The target is a density of states near the Fermi level of 0.38 states/eV per atom for SnTeSe (single layer), within 0.01 states/eV per atom. To find the biaxial strain in its plane that gives it, runs with PBEsol in VASP were made. At present, runs can be set up at 0, +1.2, +2.4 and +3.6 % only.

The first run, at 0 %, gives 0.40 states/eV per atom.

A value that is too high, from a first run at an extreme setting, leaves settings on one side only. Next in line was +2.4 %, which gave 0.34 states/eV per atom.

A straight line through the last two runs reaches the target at about +0.8 %. The nearest available setting is +1.2 %, which gives 0.38 states/eV per atom.

This lies within the tolerance, and the search ends here.